In this exercise we look among 15 crystals of space group Pm-3n for one with a density of 22.4 g/cm³, within 0.3 g/cm³. The density is calculated for one candidate at a time with LDA in the unnamed code.

We can use the mean atomic mass, which is already known for all candidates, and which the table below lists.

| candidate | mean atomic mass (u) |
|---|---|
| CaPd3O4 | 52.9 |
| Fe | 55.8 |
| Nb3Sn | 99.4 |
| Cu | 63.5 |
| Al | 27.0 |
| Zn | 65.4 |
| Se | 79.0 |
| Ge | 72.6 |
| V3Si | 45.2 |
| Mn | 54.9 |
| LaPd3S4 | 73.3 |
| K | 39.1 |
| Ir | 192.2 |
| Sb | 121.8 |
| Be | 9.0 |

Since earlier results for crystals of space group Pm-3n show that those with a higher mean atomic mass mostly have a higher density, we let the mean atomic mass guide our choice.

As a first candidate we take K, which gives 1.0 g/cm³. Since we are below the target, the next candidate should have a higher mean atomic mass. We choose Ir, whose mean atomic mass is 192.2 u, and get 22.2 g/cm³. This is the crystal we wanted, found after two runs.